At which thickness of a film with (110) faces does the electron affinity of Mg3ZnO4 (P4/mmm) come to 2.41 eV, within 0.01 eV? I answered this with calculations using PBEsol in VASP. Only 4.2, 6.3, 8.5 and 10.6 Å can be used as settings.

I started at 10.6 Å, which gives 2.37 eV. The value from the first run, taken at an end of the range, was too low. The settings left to try all lie on the same side of it. Of these, 6.3 Å is next, with a result of 2.47 eV. Because the results at 6.3 Å and 10.6 Å lie on either side of the target, I tried 8.5 Å next. This gives 2.41 eV. This is within the tolerance of the target, so I stopped the search here.